The question is which of 10 crystals that contain sulfur has a minimum direct gap of 1.7 eV, within 0.1 eV. I calculate the minimum direct gap for one candidate at a time with PBE0 in VASP 6.6.1. I took the crystal structures from a previous relaxation with PBEsol. Known beforehand is the mean atomic mass of each candidate, as listed here:

```
candidate   structure  mean atomic mass (u)
Zn4TeS3            Cm                  60.7
Cd6Te3Se2S       P3m1                 103.9
CdHgTeS          P3m1                 118.2
OsS2             Pnnm                  84.8
ZrTiS4          P-4m2                  44.6
Mg2Cd2SeS3       P3m1                  56.1
Cd2PbSeS2        P3m1                  95.9
NaCSN             R3m                  20.3
CdPb2SeS2       P-3m1                 111.7
ScCuS2           P3m1                  43.2
```

For crystals that contain sulfur, earlier results show the mean atomic mass and the minimum direct gap mostly moving in opposite directions: a higher mean atomic mass, a smaller minimum direct gap. I choose the candidates with this in mind.

For the first candidate, NaCSN, the result is 6.2 eV. Too high. The next candidate has a higher mean atomic mass: CdHgTeS (118.2 u). The result is 0.6 eV. Linear estimate from the last two results: the target at a mean atomic mass near 99.0 u. The closest remaining candidate is Cd2PbSeS2, with 95.9 u, and it yields 2.8 eV. I estimate with a straight line through the last two results that the target lies at a mean atomic mass of about 107.1 u. The nearest remaining candidate, Cd6Te3Se2S (103.9 u), gives 1.7 eV. The result is close enough to 1.7 eV, so this crystal is my answer.